**Search over strain along [001] under uniaxial stress for a target mean nearest-neighbour distance of Ge3SnO8 (P2)**

Calculations with rigid-ion Morse in LAMMPS 22 Jul 2025 were used to find at which strain along [001] under uniaxial stress the mean nearest-neighbour distance of Ge3SnO8 (P2) came to 1.8593 Å, within 0.0009 Å. The settings open to the runs were limited to -2, -1, 0, +1 and +2 %.

The first calculation was done at -1 % and gave 1.8550 Å. The value so far was too low. Since stretching a crystal usually moves its atoms apart, the next run used 0 %, which gave 1.8593 Å. This met the target within the tolerance. In all, two runs were made.